This section describes a search among 8 crystals that contain magnesium for a band gap of 2.891 eV, with a tolerance of 0.200 eV. Calculations are performed with HSE06 in VASP 6.6.1, one candidate at a time. The crystal structures used here had been relaxed beforehand with PBEsol. Before the search, the mean atomic mass of each candidate is already available, as shown in the following table.

| candidate | mean atomic mass (u) |
|---|---|
| K2Mg2SbP (Imma) | 46.6 |
| Mg3ZnGe4Te12 (Pm) | 98.0 |
| MgOsO3 (R-3) | 52.5 |
| Mg4TiSiO8 (P3m1) | 21.5 |
| Li2MgSb (P6_3/mmc) | 40.0 |
| Mg2AsCl (R3m) | 39.7 |
| MgZn2O3 (I4/mmm) | 33.8 |
| MgCdC2O6 (R-3) | 25.7 |

In earlier results for crystals that contain magnesium, the band gap is mostly smaller when the mean atomic mass is higher. The selection of candidates is based on this. The search starts with Mg2AsCl, which gives 0.654 eV. A lower mean atomic mass is sought in the next candidate because the last result lies below the target. This leads to Mg4TiSiO8, with 21.5 u, which gives 6.312 eV. Drawing a straight line through the last two points, the target should sit near a mean atomic mass of 32.5 u. MgZn2O3 is nearest among those left, with 33.8 u, and comes out at 3.392 eV. The search was concluded without a match after three runs. Based on the results obtained and the rule used to guide the search, the sought crystal is expected to have a mean atomic mass between 33.8 u and 39.7 u, but none of the untried candidates falls within this range. The closest result was obtained for MgZn2O3, with 3.392 eV.